Using PET-MAD-S 1.6+D3(BJ) in UPET, I searched for the share of Cl replaced by Br at which ZrCl4 (P2/c) has a density of 3.90 g/cm³, to within 0.07 g/cm³. The available runs cover 0, 37.5, 62.5, 87.5 and 100 % and nothing in between.

My first calculation is at 0 %. It gives 2.83 g/cm³.

My first run used a setting at one end of the available range, and the value came out too low. That left only the settings on one side. I ran 62.5 % next, and it gave 3.74 g/cm³.

I go further in the same direction, to 87.5 %, and obtain 4.08 g/cm³.

I found no setting that works. 62.5 % and 87.5 % are neighbouring settings, and the target of 3.90 g/cm³ lies between their results, but neither result is within the tolerance. The closer one is 62.5 %, at 3.74 g/cm³. A straight line between the two results reaches the target at about 74 %.